Which of the films with (110) faces has the surface energy I was after

To find which of 13 films with (110) faces reaches a surface energy of 0.53 J/m² (within 0.08 J/m²), I ran r2SCAN in VASP on one candidate after another.

I collected the mean nearest-neighbour distance of the candidates from earlier calculations in this table:

```
candidate,crystal structure,film,mean nearest-neighbour distance (Å)
Sn(110),fcc,8.4 Å,3.123
LiIn(110),CsCl type,18.9 Å,2.962
SnAs(110),rock salt,12.1 Å,2.753
WB(110),I4_1/amd,6.6 Å,2.012
MgPb2Te2Se(110),I4mm,12.6 Å,2.864
In2Ge(110),antifluorite,11.9 Å,2.892
CdHgS2(110),Pmn2_1,14.6 Å,2.497
ZrSeS(110),Imma,5.3 Å,2.474
HfAl(110),Cmcm,6.2 Å,2.727
ZnO(110),rock salt,7.6 Å,2.061
MgSiAs2(110),I-42d,6.3 Å,2.376
Ba2CaMoO6(110),Fm-3m,11.8 Å,2.122
SrCaPCl(110),P4/mmm,9.1 Å,2.879
```

In earlier results for films with (110) faces, the ones with a larger mean nearest-neighbour distance mostly had a lower surface energy, which is what I used here.

1. I began with In2Ge(110). Its surface energy comes out at 0.40 J/m².
2. The value is too low, so SrCaPCl(110) is tried next for its smaller mean nearest-neighbour distance of 2.879 Å. It gives 0.34 J/m².
3. That result for SrCaPCl(110) goes against the trend, so the mean nearest-neighbour distance alone doesn't decide it. I continued from this point. To bring the value up, SnAs(110) is chosen for its smaller mean nearest-neighbour distance (2.753 Å). Result: 0.52 J/m².

This crystal is the one I was searching for.